# Which biaxial strain in the (001) plane puts the mean nearest-neighbour distance of VWSi4 (C2/m) where we want it

At what biaxial strain in the (001) plane does VWSi4 (C2/m) reach a mean nearest-neighbour distance of 2.5837 Å, to within 0.0009 Å? Calculations with PBE in VASP 6.6.1 can settle this. Only the following settings are available for the runs: 0, +1, +2 and +3 %.

The run at 0 % is the starting point, and it yields 2.5766 Å. At this point the result is too low. The physics helps here: stretching a crystal usually moves its atoms apart. So +1 % is the sensible next step, and it returns 2.5831 Å. That meets the target within the tolerance, and the search ends here.